Calculations with the unnamed plane-wave code at the PBE level were used to find the share of B replaced by Zn for which the lattice parameter a of B2Te5 (I4/m) lies within 0.007 Å of 7.928 Å. Only a fixed set of settings could be run, namely 0, 6.25, 12.5 and 25 %.

The starting point was 0 %, where the value came out as 7.982 Å.

At the extreme setting used first, the result came out too high. This left settings on one side only, and the following run, at 6.25 %, gave 7.945 Å.

The direction was correct, the distance not. At 12.5 %, further along, the result was 7.924 Å.

Since this value lies within the tolerance, no further runs were needed, and the search took three runs in total.